The task is to find which of 11 crystals that contain sulfur has a band gap of 1.614 eV, within 0.100 eV. The band gap is calculated for one candidate at a time, with HSE06@PBE in GPAW. Atomic positions and cells were relaxed beforehand with r2SCAN.

The mean atomic mass is known for all candidates. The table lists it.

```
candidate    structure  mean atomic mass (u)
HfSO             P2_13                  75.5
Cs3AgS        P6_3/mmc                 107.7
HgPb3S4           P3m1                 118.8
SrAgSBr         P4/nmm                  76.9
LaSCl           P4/nmm                  68.8
Cd2SeS          P6_3mc                  84.0
Cd4TeSe2S           Pm                  95.9
MgAlInTe2S2         C2                  69.3
Cd5Se2S3            Cm                  81.6
CdZnS2           P-4m2                  60.5
In2HgS4            I-4                  79.8
```

For crystals that contain sulfur, earlier results link mean atomic mass and band gap. A higher value of one mostly comes with a lower value of the other. The choice of candidates follows this.

Candidate 1 is SrAgSBr, with a band gap of 1.896 eV. This result is too high. A crystal with a higher mean atomic mass is therefore next. This is Cd5Se2S3, with a mean atomic mass of 81.6 u. It gives 1.628 eV. The result matches the target of 1.614 eV within the tolerance. The search ends with this crystal.